### Search among crystals of two elements for a target mean nearest-neighbour distance

This page records a search among 14 crystals of two elements for a mean nearest-neighbour distance of 2.69 Å, within 0.03 Å. Each candidate is calculated in turn with WC in GPAW 26.7.0.

The mean atomic mass is already known for each candidate and is listed below.

```
candidate         mean atomic mass (u)
ZrAs (P6_3/mmc)                     83
GaN (rock salt)                     42
ZrO2 (I4_1/amd)                     41
NiF2 (rutile)                       32
SiGe (wurtzite)                     50
CoSn (CsCl type)                    89
LiHg (CsCl type)                   104
SiSe2 (I-42d)                       62
FeF2 (P4_2/mnm)                     31
HgTe (rock salt)                   164
FeRh (CsCl type)                    79
GeF3 (Fm-3m)                        32
YS (rock salt)                      60
SiGe (P-6m2)                        50
```

Previous calculations on crystals of two elements mostly show a larger mean nearest-neighbour distance for those with a higher mean atomic mass. The search was guided accordingly.

First, GeF3 is tried, giving 1.87 Å.

The value lies below the target, and a candidate with a higher mean atomic mass is taken: LiHg (104 u), which gives 2.85 Å.

Following a straight line through the last two results, a mean atomic mass of about 92 u should fit. CoSn, with 89 u, is the nearest remaining and gives 2.69 Å.

This crystal matches the target of 2.69 Å within the tolerance and is taken as the result of the search.